**Target lattice parameter a for BaNaTiBiO6 (F-43m), varying the pressure**

Target: a lattice parameter a of 8.1259 Å for BaNaTiBiO6 (F-43m), within 0.0100 Å, to be reached by adjusting the pressure. Runs use PBE in GPAW 26.7.0. Calculations are available at 0, 3, 6 and 12 GPa and at no other settings.

The first run, at 0 GPa, gives 8.1824 Å. Pressure usually shortens the lattice parameters. With the current value too high, that points to 3 GPa, which gives 8.1250 Å. The search ends with this run, as the result lies within the tolerance. By interpolation between the runs, the setting for exactly 8.1259 Å is about 2.95 GPa.